# Finding the biaxial strain in the (010) plane that gives HfWO5 (Pmn2_1) a chosen density

Goal of this search: a density of 7.331 g/cm³ for HfWO5 (Pmn2_1), with a tolerance of 0.010 g/cm³. The setting varied is biaxial strain in the (010) plane. Calculations use PET-MAD-S 1.6 in UPET 0.3.1. Each run must use one of the listed settings. These are -1, -0.5, 0, +0.5 and +1 %.

First try: 0 %. This gives 7.376 g/cm³. We know that stretching a crystal usually lowers its density. The current value is too high. This points to +0.5 % as the next setting. The result is 7.326 g/cm³. That is close enough to 7.331 g/cm³. The search stops after two runs.